The question was at which pressure the density of YB2 (P6/mmm) reached 5.314 g/cm³, within 0.020 g/cm³. I answered it with calculations using PBEsol in the unnamed plane-wave code. Only the settings 0, 3, 6 and 12 GPa were available for runs, so I could not check anything in between.

My first run was at 0 GPa. It gave 5.172 g/cm³. Since pressure raises the density and the current value was too low, the next run went to 6 GPa. That run gave 5.344 g/cm³.

The results at 0 GPa and 6 GPa bracketed the target, so I ran 3 GPa next, between them, and got 5.260 g/cm³. Neither 3 GPa nor 6 GPa gave a result within the tolerance, although these two neighbouring settings straddled 5.314 g/cm³. Interpolating linearly between them gave about 4.9 GPa. Of the two, 6 GPa came closest with 5.344 g/cm³.

Below is the full list of runs, in the same order as they were made.

| pressure (GPa) | density (g/cm³) |
|---|---|
| 0 | 5.172 |
| 6 | 5.344 |
| 3 | 5.260 |